This search finds the pressure that brings the lattice parameter c of LiMo3S6 (P-3m1) to 17.287 Å, with a tolerance of 0.010 Å. All runs were done with GFN1-xTB in tblite 0.8.0. Keep in mind that the calculations are available at 0, 1.5, 3 and 4.5 GPa and at no other settings.

Starting at 4.5 GPa, we obtain 17.003 Å. At this point the result is too low. It is known that pressure usually shortens the lattice parameters. Following that, the next run uses 3 GPa, and the value there is 17.078 Å. A straight line through the last two runs reaches the target at about -1.2 GPa. The nearest available setting is 0 GPa, which gives 17.288 Å. That result is close enough to the target, and the search ends.